Adjustment of share of Bi replaced by P to reach a set lattice parameter a for VBiC2 (single layer)

The aim was to find the share of Bi replaced by P at which the lattice parameter a of VBiC2 (single layer) reached 2.992 Å, within 0.020 Å. This was determined by calculations with LDA in VASP. Calculations could be carried out only at 0, 33.3, 66.7 and 100 %.

At 0 %, the starting point, the result was 3.322 Å. At the outermost setting, the first run had returned a value above the target. The search continued on the one remaining side with 66.7 %, which gave 3.092 Å. From the last two runs, a linear estimate placed the target at roughly 96 %. The nearest setting available was 100 %, which gave 2.985 Å. With this value inside the tolerance, the search was complete after three runs.